We want to find the biaxial strain in the (10-10) plane that brings the density of states near the Fermi level of Cd (hcp) to 0.239 states/eV per atom, within 0.004 states/eV per atom. The density of states near the Fermi level is calculated with PBEsol, using Elk 10.4.9. The available settings are limited to -4.5, -3, -1.5 and 0 %, and no runs are possible between or beyond them.

We start at 0 %, which gives 0.222 states/eV per atom. The starting setting sat at the edge of what is available, and the value it produced is too low. That leaves only settings on one side. Running −1.5 % next gives 0.236 states/eV per atom. This meets the tolerance, and no further runs are needed.